# Tuning the mean nearest-neighbour distance of Li2S (antifluorite) by shear strain between [110] and [001]

Question: at which shear strain between [110] and [001] does the mean nearest-neighbour distance of Li2S (antifluorite) reach 2.456 Å, within 0.002 Å? Calculations with PBE in VASP answer it. Only the following settings are available: 0, +1.5, +3 and +4.5 %.

The first run is at 0 %. It gives 2.469 Å. The first run used a setting at one end of the range. Its result was too high. Only settings on one side remain. The next run uses +1.5 % and gives 2.455 Å. The target was 2.456 Å. This result is within the tolerance, so the search ends. Exactly 2.456 Å lies at roughly +1.39 %, by interpolation between the runs.